Target volume per atom: a search among crystals that contain selenium

We are looking among 11 crystals that contain selenium for one with a volume per atom of 28.694 Å³, give or take 0.300 Å³. Candidates are calculated one by one with revPBE+D3 in SIESTA 5.4.2.

Here is the known mean atomic mass for every candidate.

```
candidate       structure  mean atomic mass (u)
InSe                P-6m2                    97
MgCd2Te2Se           P3m1                    97
BiSb3Se6              R3m                   105
HgSe             wurtzite                   140
Zn3Hg2Te4Se          Imm2                   119
ZnSe             wurtzite                    72
GaSe                P-6m2                    74
HgCdSe2               R3m                   118
Ga2TeSe               R3m                    87
ZnBe2CdTeSe3           Cm                    70
HgSe          zinc blende                   140
```

Among crystals that contain selenium, those with a higher mean atomic mass mostly have a larger volume per atom as well, judging by earlier results. That shapes which candidate we try.

Our first run is on InSe, which gives 30.089 Å³. Since the value is too high, we try Ga2TeSe, which has a lower mean atomic mass of 87 u. Result: 28.653 Å³. This is the crystal we were looking for, so the search stops after two runs.